Setting the mean nearest-neighbour distance of GaBPN (P3m1) by adjusting the biaxial strain in the (0001) plane

The mean nearest-neighbour distance of GaBPN (P3m1) depends on the biaxial strain in the (0001) plane, and the task is to find the setting at which it equals 1.7849 Å within 0.0020 Å. All calculations use PBEsol in ABINIT. The calculations are possible at the settings -3, -1.5, 0, +1.5 and +3 % and at no others.

The initial run is made at 0 % and gives 1.7738 Å. So far the value is too low. Since stretching a crystal usually moves its atoms apart, the next setting should lie on the side that corrects this, and +1.5 % was chosen. It gave 1.7855 Å. This meets the target: at +1.5 % the result is 1.7855 Å, close enough to 1.7849 Å. The search took two runs. If the results are interpolated, the setting for exactly 1.7849 Å comes out at roughly +1.42 %.